Sought: the biaxial strain in the (001) plane at which the strain normal to the plane of ZnAg (CsCl type) reaches 3.782 %, within 0.300 %. This is answered by calculations with PBE in GPAW. Calculations are possible at -2, -1, +1 and +2 % and at no other setting.

A first run at +2 % gives -2.659 %. The value so far is too low. Since a crystal that is stretched in a plane usually gets thinner across it, +1 % was run next. It gave -1.466 %. Not far enough yet. Continuing in the same direction, the run at -1 % gives 1.306 %. A straight line through the last two runs reaches the target at about -2.8 %. The nearest available setting, -2 %, gives 3.725 %. The target of 3.782 % is met within the tolerance. The search is complete after four runs.